Can one of 13 films with (10-10) faces reach a surface energy of 1.12 J/m²? A match within 0.10 J/m² counts. We test candidates one after another with PBEsol, run in VASP.

Past calculations have worked out the mean nearest-neighbour distance for each of these crystals. The table below collects them.

| candidate | crystal structure | film | mean nearest-neighbour distance (Å) |
|---|---|---|---|
| YAuO2(10-10) | P6_3/mmc | 15.3 Å | 2.06 |
| ZrHfN2(10-10) | R-3m | 4.6 Å | 2.07 |
| AlAs(10-10) | wurtzite | 13.9 Å | 2.43 |
| Al2PN(10-10) | R-3m | 5.4 Å | 2.04 |
| AlSb(10-10) | wurtzite | 15.0 Å | 2.65 |
| Hf2TaC3(10-10) | P-3m1 | 11.1 Å | 2.17 |
| Ti2NCl(10-10) | P-3m1 | 5.3 Å | 2.21 |
| Pb6SeS5(10-10) | P-3m1 | 10.9 Å | 2.76 |
| PtTe(10-10) | NiAs type | 11.0 Å | 2.76 |
| NiAs(10-10) | NiAs type | 6.2 Å | 2.35 |
| TiTaC2(10-10) | R-3m | 5.4 Å | 2.01 |
| Al5Mo(10-10) | P6_322 | 8.5 Å | 2.66 |
| ZrV2N3(10-10) | P-3m1 | 7.8 Å | 1.97 |

Earlier results give a useful hint, at least for films with (10-10) faces. The mean nearest-neighbour distances and surface energies mostly move in opposite directions. So a candidate with a larger mean nearest-neighbour distance likely has a lower surface energy. We start with ZrHfN2(10-10). The result is 2.89 J/m². Too high. AlAs(10-10) has a larger mean nearest-neighbour distance, namely 2.43 Å, so it comes next. It gives 0.71 J/m². Fitting a straight line to the last two results gives a mean nearest-neighbour distance of about 2.36 Å. So NiAs(10-10) is next, at 2.35 Å. Its result is 1.08 J/m². The result is within the tolerance of the target value. This crystal is the answer.